The question addressed is at which biaxial strain in the (100) plane the minimum direct gap of Ga2Ru (Fddd) reaches 1.21 eV, within 0.01 eV. This is answered by r2SCAN calculations in the unnamed code. Runs are possible at -2, -1, 0 and +1 % and at no other settings.

A first run was made at 0 %, giving 1.19 eV. As the value is too low and the direction could not yet be judged, a second run was carried out at -1 %. A value of 1.22 eV was obtained.

As the target is reached within the tolerance, the search is stopped. Two runs were made in all. The setting that would give exactly 1.21 eV is estimated at about -0.67 % by interpolation between the runs.